# Screening antimony-doped crystals for a target substitution energy

Runs with r2SCAN+D3(BJ) in the unnamed code are made on 10 antimony-doped crystals, one candidate at a time, to find one with a substitution energy of 0.50 eV to within 0.10 eV.

The table below gives the change in volume per atom of every candidate, taken from earlier calculations.

| candidate | crystal structure | defect | change in volume (%) |
|---|---|---|---|
| Ga2TeS2 | I4_1md | Sb-doped, cell of 40 atoms | 0.0 |
| NbSe2 | P6_3/mmc | Sb-doped, cell of 54 atoms | −0.3 |
| Se | P3_121 | Sb-doped, cell of 27 atoms | −1.7 |
| GaS | P6_3/mmc | Sb-doped, cell of 32 atoms | 2.3 |
| MoTe4Br | P-1 | Sb-doped, cell of 24 atoms | −0.9 |
| SiGeSn2O8 | Imm2 | Sb-doped, cell of 48 atoms | 1.1 |
| MoSeS | P-6m2 | Sb-doped, cell of 24 atoms | 4.0 |
| HfSn3SeS7 | R3m | Sb-doped, cell of 48 atoms | 0.1 |
| Pt5Te2Se8 | C2/m | Sb-doped, cell of 30 atoms | −0.4 |
| MoTeSe | P-6m2 | Sb-doped, cell of 24 atoms | −0.3 |

Earlier results for antimony-doped crystals show that those with a larger change in volume per atom mostly have a higher substitution energy, which guides the choice here. The calculation for Sb-doped MoTeSe, the first candidate, gives 1.15 eV. That is too high, so a crystal with a smaller change in volume per atom is next: Sb-doped MoTe4Br, whose change in volume per atom is −0.9 %. It gives 0.86 eV. On a straight line through the last two results, the target would lie at a change in volume per atom of roughly −1.6 %. Among the remaining candidates Sb-doped Se comes closest, with −1.7 %. It gives 0.25 eV. No match found over three runs. The search rule, taken with the results to date, points to a change in volume per atom between −1.7 % and −0.9 % for the crystal we are after. None of the candidates not yet tried lies in that interval. The closest was Sb-doped Se, at 0.25 eV.